### Finding the shear strain between [001] and [110] at which MgO (rock salt) reaches a target band gap

The band gap of MgO (rock salt) should come to 4.618 eV, within 0.007 eV. Calculations in ABINIT with LDA show at which shear strain between [001] and [110] this happens. These calculations use structures relaxed earlier with PBEsol. Runs are possible only at 0, +1.12, +2.25 and +3.38 %.

The first try uses 0 % and yields 4.660 eV. The first run sits at an end of the available range, and its value is too high. This leaves settings on one side only. The next run uses +1.12 % and gives 4.616 eV.

This meets the target of 4.618 eV within the tolerance, and the search stops. Between the runs, an interpolation puts exactly 4.618 eV at about +1.07 %.